The minimum direct gap of crystals of space group I4_1/a: locating a match

The task: find, among 9 crystals of space group I4_1/a, a crystal whose minimum direct gap equals 4.33 eV to within 0.10 eV. LDA calculations in GPAW handle one candidate at a time. Before these calculations, r2SCAN relaxes the crystal structures. The candidates and their known mean atomic masses:

```
candidate  mean atomic mass (u)
BaWO4                        64
HfGeO4                       53
YVO4                         34
ZnCu2O4                      37
ScVO4                        27
NbO2                         42
CaCu2O4                      33
LuVO4                        48
ZrHfO4                       56
```

Earlier results on crystals of space group I4_1/a guide the search. In that group, crystals whose mean atomic mass is higher mostly have a larger minimum direct gap. ScVO4 comes first. Its minimum direct gap is 2.35 eV. We need a higher mean atomic mass and take ZnCu2O4, with 37 u. It returns 0.59 eV. ZnCu2O4 goes against the rule of thumb and moves away from the target. The mean atomic mass alone does not decide, and we go on. We need a higher mean atomic mass and take BaWO4, with 64 u. It returns 4.47 eV. We need a lower mean atomic mass and take ZrHfO4, with 56 u. It returns 4.24 eV. With this the target 4.33 eV is reached, and this crystal is our answer. The search uses four runs.